At which strain along [100] under uniaxial stress does the mean nearest-neighbour distance of SiGe7 (Cm) reach 2.4237 Å, to within 0.0005 Å? We answer this with LDA calculations in VASP 6.6.1. Runs are possible only at the following settings: 0, +0.75, +1.5 and +2.25 %.

The first run, at 0 %, gives 2.4196 Å.

The value so far is too low. Since stretching a crystal usually moves its atoms apart, the next run uses +1.5 %, which gives 2.4271 Å.

From the last two runs, a linear estimate places the target at about +0.82 %. At +0.75 %, the nearest available setting, we obtain 2.4240 Å.

This is within the tolerance, so the search ends here.